Among 15 crystals of space group P2/c, one with a formation energy of −2.01 eV/atom, within 0.10 eV/atom, is sought. Calculations use PBEsol in VASP, one candidate per run.

Earlier calculations give the volume per atom for each candidate:

| candidate | volume per atom (Å³) |
|---|---|
| NbAlO4 | 10.01 |
| TaBi2AsO8 | 14.96 |
| AuPdSn8 | 24.20 |
| ZnWSe4 | 21.88 |
| LiAuTe4 | 27.40 |
| Mg2ZnPb2 | 25.00 |
| Hf2SiGeO8 | 11.09 |
| Ti2TaGe3 | 16.25 |
| GaInAg2O4 | 13.23 |
| HfGeO4 | 12.10 |
| Ti2SiGe3 | 15.07 |
| AlAgW2O8 | 11.39 |
| LiLuF4 | 11.31 |
| FeCo | 10.86 |
| TiTaSi4 | 14.04 |

Among crystals of space group P2/c, a larger volume per atom has mostly gone with a higher formation energy in earlier results. The search uses this to choose candidates. The search starts with Ti2TaGe3: formation energy is −0.31 eV/atom. To bring the value down, NbAlO4 (volume per atom 10.01 Å³, so smaller) is tried: −2.94 eV/atom. A straight-line estimate gives a volume per atom of about 12.22 Å³. Of the remaining candidates, HfGeO4 at 12.10 Å³ is nearest. Result: −2.62 eV/atom. A straight line through the last two results puts the target at a volume per atom of about 16.08 Å³. Closest among those left is Ti2SiGe3 (15.07 Å³), which gives −0.54 eV/atom. From a straight line through the last two points, the target lies at a volume per atom of roughly 12.97 Å³. GaInAg2O4, with 13.23 Å³, comes closest and gives −1.20 eV/atom. The search rule, applied to the data collected, narrows the required volume per atom to between 12.10 Å³ and 13.23 Å³. None of the candidates still untested lies inside these limits. HfGeO4 came closest, with −2.62 eV/atom. The search is therefore stopped without a crystal that meets the target of −2.01 eV/atom.